Tuning the mean nearest-neighbour distance of ZrS (P4/nmm) by shear strain between [100] and [001]

The question here is which shear strain between [100] and [001] gives ZrS (P4/nmm) a mean nearest-neighbour distance of 2.577 Å, within 0.001 Å, and we settled it with PBEsol calculations in GPAW. Calculations are available only at 0, +2.25, +4.5 and +6.75 %, so the answer is limited to these settings.

Starting at 0 %, we obtain 2.589 Å. With the first run at an extreme setting giving too high a value, there was only one way to go, and +2.25 % was run next, giving 2.581 Å. The change was in the right direction but too small, and the next run, at +4.5 %, goes further. It gives 2.577 Å. The result falls within the tolerance, so no further runs are needed. In total the search took three runs.